The aim of this part is to find the pressure at which the band gap of GeBi3SbTe7 (P3m1) reaches 0.25 eV, to within 0.01 eV, using rev-vdW-DF2 calculations in VASP. Only the settings 0, 1, 2 and 4 GPa were available for the runs.

I started with a run at 1 GPa, which gives 0.27 eV. This is too high, and one run alone does not show which way to go, so a second run was made at 4 GPa, which gives 0.21 eV. A straight line through the last two runs reaches the target at about 2.0 GPa, so the next run was made at the nearest available setting, 2 GPa, which gives 0.25 eV. This is close enough to the target of 0.25 eV, so the search ended after three runs.